The task is to find the pressure that gives CrMo3N4 (P-3m1) a volume per atom of 9.65 Å³ within 0.02 Å³. Each run is a SevenNet-0 calculation in SevenNet. Calculations can only be done at 0, 5, 10 and 15 GPa.

At 10 GPa, the first calculation gives 9.50 Å³. So far the value is too low. The next setting follows from the fact that pressure lowers the volume per atom, which points to 0 GPa. Its result is 9.80 Å³. The straight line through the two most recent points crosses the target at about 5.0 GPa. Running at 5 GPa, the nearest option, gives 9.64 Å³. That is within the tolerance, so the search stops here.